The question is simple to state: what pressure gives InCuSe2 (P-4m2) a mean nearest-neighbour distance of 2.429 Å, to within 0.001 Å? Calculations with PBEsol in Quantum ESPRESSO provide the answer. I can only run the calculation at the following settings: 0, 0.5, 1, 1.5 and 2 GPa.

At 0 GPa the calculation gives 2.450 Å. My result is too high at this point. Since pressure usually brings the atoms closer together, the next setting should be 1 GPa. It gives 2.437 Å. The linear estimate from the last two runs puts the target at about 1.62 GPa. The nearest setting I can use is 1.5 GPa, and there I get 2.429 Å. The result is close enough to the target, so I end the search after three runs.